### Volume per atom across crystals that contain nickel: search for a target value

The task was to identify, among 9 crystals that contain nickel, a crystal with a volume per atom of 12.96 Å³ ± 0.50 Å³. I calculated candidates one by one using SevenNet-l3i5+D3(BJ) in SevenNet 0.13.0.

For every candidate, the mean atomic mass was known beforehand. It is listed below.

| candidate | structure | mean atomic mass (u) |
|---|---|---|
| Hf2NiPtGe2 | P-4m2 | 126 |
| Na2CrNiF7 | Imma | 26 |
| Cs2NiO2 | I4/mmm | 71 |
| NiSi3P4 | I-42m | 33 |
| YNiSb | half-Heusler | 90 |
| LuScNi2Sb2 | R3m | 97 |
| Li2Mn3NiO8 | R-3m | 26 |
| KNaNiF4 | I4mm | 28 |
| Cs3NiCl5 | I4/mcm | 71 |

Among crystals that contain nickel, earlier results indicate that a higher mean atomic mass usually comes with a larger volume per atom. This tells me which candidate to try. I began with KNaNiF4, whose volume per atom I calculated as 14.27 Å³. To bring the value down, I picked Na2CrNiF7, with a lower mean atomic mass (26 u), and got 12.68 Å³. That matches the target of 12.96 Å³ within the tolerance, so this is the crystal I was after.